## A screen of crystals that contain indium for a target minimum direct gap

Among 12 crystals that contain indium, we look for one with a minimum direct gap of 0.640 eV, within 0.050 eV, calculating the minimum direct gap with SCAN+rVV10 in VASP for one candidate at a time. We start from the formation energy values of the candidates, which earlier calculations have already provided.

```
candidate    structure  formation energy (eV/atom)
NaIn3Sb2Te2      P-4m2                     -0.3797
AlGaInP3          P3m1                     -0.4706
In3AsP2          I-4m2                     -0.3033
MgGaInS4           R3m                     -0.9567
In3AsP2          P-4m2                     -0.3042
Ga4InSb4P          I-4                     -0.1645
Al2GaInN4         P3m1                     -0.9847
AlGaIn4N6         P3m1                     -0.3953
YInSeS             R3m                     -1.5608
InBiSe3            R3m                     -0.4501
InBiS3             R3m                     -0.5426
Al2GaInP4         P3m1                     -0.5291
```

We are guided by earlier results for crystals that contain indium, in which a higher formation energy mostly came with a smaller minimum direct gap. We begin with YInSeS, whose minimum direct gap comes out at 2.426 eV. Since the value is too high, the next candidate should have a higher formation energy. We chose AlGaInP3, with -0.4706 eV/atom, and found 1.457 eV. The result exceeds the target, which points to a higher formation energy. We therefore take Ga4InSb4P (-0.1645 eV/atom) and obtain 0.263 eV. A straight line through the last two results puts the target at a formation energy of about -0.2611 eV/atom. Of the candidates left, In3AsP2 (I-4m2) comes nearest, with -0.3033 eV/atom, and it gives 0.624 eV. In3AsP2 (I-4m2) gives 0.624 eV, close enough to 0.640 eV, and is the answer after four runs.